This section looks for one among 11 crystals of space group Fm-3m with a shear modulus of 93.1 GPa, within 2.0 GPa. Candidates are calculated one at a time with PBEsol in CP2K.

Below, the formation energy of each candidate is given. All values stem from earlier calculations.

| candidate | formation energy (eV/atom) |
|---|---|
| BaSn2PbO6 | -1.73 |
| Ba2ZrTiO6 | -3.31 |
| ZrNbPb2O6 | -2.30 |
| Ba2ZrNbO6 | -3.16 |
| Ca6SiSnN2 | -0.79 |
| Ca6SiGeN2 | -0.76 |
| Ca3Ga | -0.11 |
| Ca6SiBiN2 | -0.89 |
| Ca6AuSiN2 | -0.75 |
| Ba2TaGaO6 | -2.87 |
| Ti6AlSnC2 | -0.64 |

For crystals of space group Fm-3m, a higher formation energy mostly goes with a lower shear modulus. The search uses this as a guide.

1. The search begins with Ba2ZrNbO6, which gives 95.4 GPa.
2. This is too high. So the next candidate should have a higher formation energy. It is Ba2TaGaO6, with a formation energy of -2.87 eV/atom. It gives 91.9 GPa.

The value is close enough to 93.1 GPa. This crystal is therefore the answer.